Calculations with r2SCAN, carried out in the unnamed code for one candidate after another, are used to find which of 9 rubidium-doped crystals that contain oxygen has a maximum gap near the Fermi level of 2.8 eV within 0.1 eV. Values of the change in volume per atom, known from earlier calculations, are available for all candidates and are gathered below.

```
candidate  crystal structure                      defect  change in volume (%)
BaY2O4                spinel  Rb-doped, cell of 56 atoms                   0.3
BaTiO3                  Amm2  Rb-doped, cell of 40 atoms                   0.2
BaO                NiAs type  Rb-doped, cell of 36 atoms                   0.5
Sr3V2O8                 R-3m  Rb-doped, cell of 52 atoms                   1.2
KCaCO3F                P-6m2  Rb-doped, cell of 28 atoms                   1.2
K3TaO8                 I-42m  Rb-doped, cell of 24 atoms                   1.8
Li2O                    Pnma  Rb-doped, cell of 48 atoms                   8.7
BaWO4                 I4_1/a  Rb-doped, cell of 24 atoms                   1.6
KNbO3                   P4mm  Rb-doped, cell of 40 atoms                   0.7
```

Previous results for rubidium-doped crystals that contain oxygen indicate that a larger change in volume per atom mostly comes with a larger maximum gap near the Fermi level. Candidates are chosen with this in mind. The search starts with Rb-doped BaWO4. Its maximum gap near the Fermi level is 5.1 eV. Being too high, the value points to a smaller change in volume per atom. Accordingly, Rb-doped BaTiO3 (0.2 %) is calculated next, giving 2.7 eV. Here the target of 2.8 eV is met, and the crystal in question has been found after two runs.